The target was a mean nearest-neighbour distance of 2.407 Å for Ga6AsP5 (Pmm2), with a tolerance of 0.002 Å, and the setting to find was the biaxial strain in the (100) plane. All runs used PBE in VASP 6.6.1. Runs were possible at -0.8, 0, +0.8 and +1.6 % and at no other settings.

At 0 %, the first result was 2.390 Å.

With the result too low, I used the fact that stretching a crystal usually moves its atoms apart to pick the side of the next step. +1.6 % gave 2.408 Å.

Since that was close enough to 2.407 Å, no further runs were needed.

If one interpolates between the runs, 2.407 Å exactly would fall at about +1.511 %.